# Search over the thickness of a film with (11-20) faces for a target electron affinity of GaBN2 (P3m1)

The aim was to find the thickness of a film with (11-20) faces at which the electron affinity of GaBN2 (P3m1) reached 3.274 eV within 0.030 eV. This was determined from PBEsol calculations in VASP 6.6.1. The grid of settings comprised 4.3, 5.7, 7.2 and 8.6 Å only.

Starting at 8.6 Å, we obtained 3.076 eV.

Since the result from the extreme setting used first was too low, all remaining candidates lay on one side of it. The run with 5.7 Å followed and yielded 3.282 eV. This agreed with the target of 3.274 eV within the tolerance, and no more runs were needed after two runs.